The density of AlGa6Sb7 (R3m) as a function of strain along [0001] under uniaxial stress

We want to find the strain along [0001] under uniaxial stress at which the density of AlGa6Sb7 (R3m) comes to 5.07 g/cm³, to within 0.01 g/cm³, and use PET-OMat-S calculations in UPET 0.3.1 for this purpose. The calculations can only be run at the following settings: 0, +0.8, +1.6 and +2.4 %.

The search begins at 0 %, where the value is 5.12 g/cm³. As stretching a crystal usually lowers its density, and the present value is too high, the search moves towards +1.6 %. With this setting we obtain 5.07 g/cm³. Since this lies within the tolerance, no further runs are needed. In total the search took two runs.